At which strain along [1-100] under uniaxial stress does the volume per atom of W4Se7S (P3m1) reach 20.645 Å³, within 0.040 Å³? PET-MAD-S 1.6+D3(BJ) calculations in UPET 0.3.1 are used to find out. Runs are restricted to 0, +1.2, +2.4 and +3.6 %, with no intermediate settings possible.

The search begins at +3.6 %, with a result of 20.938 Å³. The search moves to +2.4 %, because the value is too high and stretching a crystal usually gives it more volume. The result there is 20.755 Å³. By a linear estimate, the target lies at about +1.7 %. The next run uses +1.2 %, the nearest available, and gives 20.577 Å³. No setting meets the target. Adjacent settings +1.2 % and +2.4 % give results on either side of 20.645 Å³, neither within the tolerance. With 20.577 Å³, +1.2 % is the closer of the two. A linear estimate between them places the target at about +1.7 %.